Matching a set elastic constant C11 within crystals of space group R-3m

Which of these 10 crystals of space group R-3m has an elastic constant C11 of 57 GPa, within 8 GPa? We find out by calculating one candidate after another with MACE-MPA-0 in MACE 0.3.16. From earlier calculations, the mean nearest-neighbour distance of each candidate is already known:

| candidate | mean nearest-neighbour distance (Å) |
|---|---|
| Mg4MnO5 | 2.1523 |
| Ni3IrSi8 | 2.3620 |
| Li4AlAgAu2 | 2.6566 |
| ZrHf4N5 | 2.2598 |
| HgSn3Se4 | 2.9594 |
| CaZnO2 | 2.2647 |
| Lu4MgZnPd2 | 2.9891 |
| FeNiSi4 | 2.3253 |
| HfTaSi2 | 2.5876 |
| LiAsO2 | 2.2130 |

Earlier results for crystals of space group R-3m show that those with a larger mean nearest-neighbour distance mostly have a lower elastic constant C11. That guides the choice here. The first run, for LiAsO2, gives 124 GPa. Too high, so we go to a larger mean nearest-neighbour distance: Ni3IrSi8 (2.3620 Å), which gives 207 GPa. The result for Ni3IrSi8 moved away from the target, against the rule of thumb. So the mean nearest-neighbour distance is not all that counts. The search goes on. Since that is too high, we pick a crystal with a larger mean nearest-neighbour distance, namely Li4AlAgAu2 at 2.6566 Å. It gives 103 GPa. Too high. So next a crystal with a larger mean nearest-neighbour distance: HgSn3Se4, whose mean nearest-neighbour distance is 2.9594 Å. It gives 60 GPa. So this is the crystal we were looking for.